The search is among 14 films that contain oxygen. The target is an electron affinity of 1.591 eV, within 0.100 eV. Calculations are made singly, with HSE06 in VASP 6.6.1. The crystal structures were relaxed beforehand with PBE. This is a different method.

The band gap of each candidate is known from earlier calculations. The values are listed below.

```
candidate	crystal structure	film	band gap (eV)
LaInCu2O4(010)	C2/m	9.1 Å	2.475
Si3S2O4(100)	–	8 Å, S at the surface	5.837
Cu2O(111)	Pn-3m	9.9 Å	1.838
Ge2N2O(010)	Cmc2_1	8.8 Å	2.945
Cu3AuSO(11-20)	R3m	6.6 Å	2.195
HfO2(101)	P4_2/nmc	11.9 Å	5.858
MgO(001)	rock salt	4.3 Å	4.684
Ag2O(111)	Pn-3m	8.3 Å	1.480
Ga3InO6(100)	–	12 Å, In at the surface	3.558
LaBO3(010)	P2_1/m	7.7 Å	5.301
NaBiO2(001)	C2/c	9.6 Å	2.917
Si2GeO6(001)	–	8 Å, Ge at the surface	2.863
SiGeO4(010)	P2_12_12	4.7 Å	5.487
Mg2ZnCdO4(010)	Cm	6.7 Å	3.213
```

It has been found for films that contain oxygen that, where the band gap is larger, the electron affinity is mostly smaller. This guides the search.

1. First, LaBO3(010) is calculated. The result is 2.014 eV.
2. The value is too high. The next candidate, Si3S2O4(100), has a larger band gap (5.837 eV). For it, 1.626 eV is obtained.

With this crystal, the search is complete after two runs.